Which of these 12 crystals of three elements has a minimum direct gap of 1.64 eV, within 0.10 eV? We calculate the minimum direct gap with LDA in VASP, one candidate at a time. The table below lists the volume per atom of each candidate, taken from earlier calculations.

| candidate | structure | volume per atom (Å³) |
|---|---|---|
| HfPtSi | half-Heusler | 18.1 |
| ZrSi5C6 | P3m1 | 11.1 |
| SiGeO4 | I4_1md | 8.5 |
| MgSiO3 | Pnma | 8.0 |
| BiSbS3 | R3m | 23.8 |
| Ga2TeSe | P3m1 | 26.0 |
| KLaO2 | R-3m | 17.6 |
| TiGeO4 | Pmn2_1 | 9.7 |
| SnSeS | C2/m | 23.3 |
| Si3GeO8 | P2/m | 8.1 |
| PbZrO3 | Amm2 | 14.1 |
| Al3InO6 | R3 | 9.3 |

The search is guided by a trend seen in earlier results for crystals of three elements, where a larger volume per atom mostly goes with a smaller minimum direct gap. Our first calculation is for ZrSi5C6, with a result of 0.68 eV. The result is below the target, so the next candidate should have a smaller volume per atom. We take MgSiO3, whose volume per atom is 8.0 Å³, and get 6.31 eV. The linear estimate gives a volume per atom of about 10.6 Å³. The nearest candidate left is TiGeO4, whose volume per atom is 9.7 Å³, and its result is 1.63 eV. So this crystal fits the target within the tolerance, and we stop here.